Finding the share of Hf replaced by In that gives HfN (rock salt) the wanted lattice parameter a

For HfN (rock salt), the lattice parameter a should come to 4.672 Å, within 0.007 Å, and the task is to find the share of Hf replaced by In that does this. Calculations are made with r2SCAN in the unnamed code. For reference, the settings that can be run are 0, 25, 50 and 75 %. Values in between cannot be computed directly.

I start at 25 %, which gives 4.579 Å. That is lower than wanted. A second run at 75 %, to find the direction, gives 4.674 Å. This meets the target of 4.672 Å within the tolerance, which ends the search.